# Locating a chosen transverse speed of sound among crystals of space group R3m

Calculations with PET-OMAD-S, carried out in UPET 0.3.1 for one candidate after another, are used to find which of 12 crystals of space group R3m has a transverse speed of sound of 1.5 km/s within 0.1 km/s. The following table gives the mean atomic mass, known already, for all candidates.

```
candidate,mean atomic mass (u)
AlInAs2,72.9
AlIn4AsP4,68.5
B5SbAsP3,34.4
ZnHgTeSe,118.1
GaBSbAs,69.3
ScVNO,31.5
SiSn2C5,40.7
Al5Sb4As,69.7
GaSbP6,47.2
Hf3Ta2Nb2N7,84.4
TaAlSiC,62.0
Hf3CN,112.3
```

Previous results for crystals of space group R3m indicate that a higher mean atomic mass mostly comes with a lower transverse speed of sound. Candidates are chosen with this in mind. A first calculation, for GaBSbAs, yields a transverse speed of sound of 2.9 km/s. Being too high, the value points to a higher mean atomic mass. Accordingly, ZnHgTeSe (118.1 u) is calculated next, giving 1.5 km/s. With this result inside the tolerance, the search among the crystals stops here.